Using GPAW with PBEsol, we calculate the formation energy of 12 crystals of space group P-6m2, one at a time, looking for a value of −0.760 eV/atom within 0.040 eV/atom. We already know the mean atomic mass of all the candidates. The values are listed below.

```
candidate	mean atomic mass (u)
MgGa5	62.15
HfTa3	180.33
HfGeO4	52.52
TiNbBr2N2	54.77
Sc4ZnPb	75.40
Cu2SeS	59.53
AgAu2Sb	155.89
CuHg4As3	136.33
TaVCo6	73.19
Zr4AlPb	99.85
Cs4PCl	99.68
InCuPd2	97.80
```

Earlier results for crystals of space group P-6m2 show that those with a higher mean atomic mass mostly have a higher formation energy, and we use this to guide the choice. The search begins with CuHg4As3, for which the result is 0.228 eV/atom. The value lies above the target, and the next choice is therefore Sc4ZnPb, with a lower mean atomic mass of 75.40 u. Its result is −0.313 eV/atom. The result is above the target, so we move to a crystal with a lower mean atomic mass. We choose TiNbBr2N2 (54.77 u), which gives −0.746 eV/atom. That is within the tolerance, so the search ends here after three runs.